# Search over biaxial strain in the (0001) plane for a set density in Si5GeC2 (R3m)

The question is at what biaxial strain in the (0001) plane the density of Si5GeC2 (R3m) reaches 3.389 g/cm³, to within 0.006 g/cm³. It is answered by calculations with PBEsol in VASP. Only -1, 0, +1 and +2 % are on offer as run settings.

We begin at 0 %, which gives 3.428 g/cm³. Current result too high. Physically, stretching a crystal usually lowers its density. That points towards +1 %, which returns 3.389 g/cm³. That is within the tolerance of the target, so the search stops here after two runs.